I searched for the biaxial strain in the (0001) plane at which the strain normal to the plane of Ti2AlN (P6_3/mmc) comes to 0.77 %, with a tolerance of 0.10 %, running PBEsol in VASP. I can only run the calculations at -2.4, -1.2, +1.2 and +2.4 %, so the answer has to come from one of those settings.

First I tried -2.4 %. That gives 1.48 %. At this point the value is too high. Since a crystal that is stretched in a plane usually gets thinner across it, I moved to -1.2 %, which gave 0.76 %. That falls inside the tolerance, and the search took two runs in total.